At what pressure does the maximum zone-centre phonon frequency without LO shift of Li2O (antifluorite) reach 599.46 cm⁻¹, within 3.00 cm⁻¹? Calculations with PBEsol in Quantum ESPRESSO are used to answer this. The available settings are limited to 0, 2.5, 5 and 10 GPa.

The first run, at 0 GPa, gives 535.49 cm⁻¹. Settings on only one side remain after the first run, at an extreme setting, returned a value that is too low. Running 2.5 GPa next gives 552.98 cm⁻¹. Drawing a straight line through the last two results gives about 9.1 GPa for the target. We use 10 GPa, the nearest available setting, and obtain 597.72 cm⁻¹. This meets the target of 599.46 cm⁻¹ within the tolerance, and no further runs are needed.